Target: mean nearest-neighbour distance of ZnS (zinc blende) equal to 2.3443 Å within 0.0030 Å, varying thickness of a film with (110) faces. Method PBE, code SIESTA. There are no runs outside 3.9, 7.7, 11.6 and 15.4 Å, so intermediate settings cannot be checked.

At 11.6 Å the result is 2.3373 Å.

Too low. With a single point the direction is unknown, so a second run at 7.7 Å: 2.3236 Å.

Reversing direction to 15.4 Å gives 2.3457 Å.

This meets the target within the tolerance. Total: three runs.